Which biaxial strain in the (0001) plane gives SnSe2 (CdI2 type) a band gap of 0.98 eV? A deviation of up to 0.01 eV is accepted. The band gap is calculated with HSE06@PBE in GPAW. Before these calculations, each structure was relaxed with PBE+D3(BJ). The available settings are -1.5, -1, -0.5 and 0 %. No others can be computed.

A first calculation at -1.5 % gives 1.01 eV.
The result is too high, and the first run sat at the edge of the range. So only one direction is left. Running -0.5 % gives 0.94 eV.
A linear estimate from the last two points gives about -1.07 %. We run the closest available setting, -1 %, and get 0.98 eV.
Close enough to the target of 0.98 eV. The search ends after three runs.